### Crystals with the Heusler structure that contain tin with a desired maximum zone-centre phonon frequency without LO shift

Among 13 crystals with the Heusler structure that contain tin, we seek one with a maximum zone-centre phonon frequency without LO shift of 174 cm⁻¹ ± 8 cm⁻¹, computing candidates in turn with PBEsol using Quantum ESPRESSO. Earlier calculations give the volume per atom of each candidate:

| candidate | volume per atom (Å³) |
|---|---|
| CuPd2Sn | 15.114 |
| LiAg2Sn | 17.391 |
| ScNi2Sn | 14.703 |
| HfNi2Sn | 14.884 |
| ScPd2Sn | 17.091 |
| YAu2Sn | 20.713 |
| YPt2Sn | 18.982 |
| MnRh2Sn | 14.934 |
| CuRh2Sn | 14.377 |
| CuAu2Sn | 17.266 |
| LiPd2Sn | 15.272 |
| LiNi2Sn | 12.946 |
| MgNi2Sn | 14.120 |

Guided by earlier results, in which crystals with the Heusler structure that contain tin with a larger volume per atom mostly show a lower maximum zone-centre phonon frequency without LO shift, the search proceeds accordingly. First, LiAg2Sn is calculated: 292 cm⁻¹. The value is too high. YAu2Sn, with a larger volume per atom (20.713 Å³), gives 147 cm⁻¹. The value is too low. YPt2Sn, with a smaller volume per atom (18.982 Å³), gives 176 cm⁻¹. This crystal meets the target of 174 cm⁻¹, ending the search after three runs.